Finding the share of Se replaced by S that gives WMoSe4 (single layer) the wanted band gap

The goal is a band gap of 1.592 eV for WMoSe4 (single layer), within 0.010 eV. We vary the share of Se replaced by S and calculate each setting with PBE in GPAW. We take the structures from an earlier relaxation with r2SCAN. Only 0, 37.5, 62.5, 75 and 100 % are available as settings for the runs.

We begin with 75 %, which gives 1.646 eV. This is too high, and one run does not show which way to go, so we try 100 % next. It gives 1.653 eV. Since that step goes the wrong way, we try 37.5 %, on the other side, which gives 1.542 eV. A straight line through the last two runs reaches the target at about 66 %. The nearest available setting is 62.5 %, which gives 1.597 eV. That hits the target. The search ends at 62.5 % with 1.597 eV, after four runs.

The following table collects the runs described above in the order in which they were carried out.

| share replaced (%) | band gap (eV) |
|---|---|
| 75 | 1.646 |
| 100 | 1.653 |
| 37.5 | 1.542 |
| 62.5 | 1.597 |